### Screening crystals that contain oxygen for a chosen value of the density

Which of 11 crystals that contain oxygen has a density of 6.573 g/cm³, within 0.100 g/cm³, is settled here by calculating the candidates one after another with PBE in CP2K. The mean atomic mass is already known for every candidate and is listed below.

```
candidate                  mean atomic mass (u)
AgNO3 (R3m)                                34.0
ZnGa2PbO6 (P-6m2)                          50.8
NaLaSn2O6 (Fm-3m)                          49.5
LuNb2AlO8 (Cm)                             43.0
SnPbSO2 (Amm2)                             78.0
In2CO (R-3m)                               64.4
ZrSnPb2O6 (P4/mmm)                         72.0
HfTi3O8 (P2/m)                             37.5
SrHfO2F2 (R3m)                             56.0
CaSb2O6 (P-31m)                            42.2
SrNbO3 (cubic perovskite)                  45.7
```

The choice of the next candidate draws on earlier results for crystals that contain oxygen: there, a higher mean atomic mass mostly accompanies a higher density.

First, CaSb2O6 is calculated, giving a density of 4.867 g/cm³. Too low a result points to a higher mean atomic mass, and SrHfO2F2, at 56.0 u, is calculated next, yielding 6.845 g/cm³. According to a linear estimate from the last two results, the target lies at a mean atomic mass of about 54.1 u. Among those left, ZnGa2PbO6 is nearest (50.8 u) and gives 6.706 g/cm³. From a straight line through the last two points, a mean atomic mass of about 45.8 u should meet the target. The nearest candidate left is SrNbO3, at 45.7 u, giving 5.609 g/cm³. Linear estimation from the last two results gives a mean atomic mass of about 50.2 u. Of the remaining crystals, NaLaSn2O6, at 49.5 u, lies nearest, and it yields 6.012 g/cm³. Taken together, the five runs narrow the expected mean atomic mass of the wanted crystal to the range between 49.5 u and 50.8 u, with 6.573 g/cm³ as the aim. None of the candidates not yet tried lies in that range, so the search stops here. The closest value obtained was 6.706 g/cm³, for ZnGa2PbO6.